## Matching a target mean nearest-neighbour distance in GaN (wurtzite) by varying the biaxial strain in the (0001) plane

The task is set for GaN (wurtzite). At which biaxial strain in the (0001) plane does its mean nearest-neighbour distance come to 1.9509 Å, within 0.0020 Å? Calculations with PBEsol in VASP 6.6.1 are used to answer this. The runs are limited to -1.6, -0.8, 0, +0.8 and +1.6 %.

A first run at 0 % gives 1.9450 Å. +1.6 % is chosen next. The reason is that the current value is too low and stretching a crystal usually moves its atoms apart. The run at +1.6 % gives 1.9571 Å. The target is placed at about +0.78 % by a straight line through the last two runs. The run at +0.8 %, the nearest setting, gives 1.9548 Å. Between 0 % and +0.8 %, no further settings are available. The target of 1.9509 Å falls between their results, but neither is within the tolerance. The closer value, 1.9548 Å, is given by +0.8 %. By a straight line between the two results, the target would be reached at about +0.48 %.